Target in-plane stress for Ga2In2AsP3 (R3m): a scan over biaxial strain in the (0001) plane

We seek the biaxial strain in the (0001) plane for which the in-plane stress of Ga2In2AsP3 (R3m) equals 3.9 GPa within 0.4 GPa. The calculations are done with PET-OMat-S+D3(BJ) using UPET. The set of possible settings was limited to -3, -1.5, +1.5 and +3 %.

We begin at -1.5 %. The result is -2.2 GPa. The result so far is too low. It is known that more stretching needs more tensile stress. The next run therefore uses +1.5 %. It gives 1.9 GPa. A linear estimate from the last two points puts the target near +3.0 %. We run at +3 %, the closest setting available. The result is 3.7 GPa. This value meets the target of 3.9 GPa within the tolerance. The search is complete.

For reference, every run from this screening is given below. The rows follow the order of execution.

```
strain (%)  in-plane stress (GPa)
-1.5                         -2.2
1.5                           1.9
3                             3.7
```